## Finding the biaxial strain in the (001) plane that gives Cd2SeS (P-4m2) a target mean nearest-neighbour distance

At which biaxial strain in the (001) plane does the mean nearest-neighbour distance of Cd2SeS (P-4m2) come to 2.615 Å, within 0.001 Å? We answer this with calculations using PBE in VASP 6.6.1. Runs are possible only at -0.75, 0, +0.75 and +1.5 %, and the search therefore stays within this set.

We begin with a run at 0 %. It gives 2.606 Å. So far the value is too low. We know that stretching a crystal usually moves its atoms apart. The next run therefore uses +1.5 % and returns 2.615 Å. That meets the tolerance, so no further run is needed.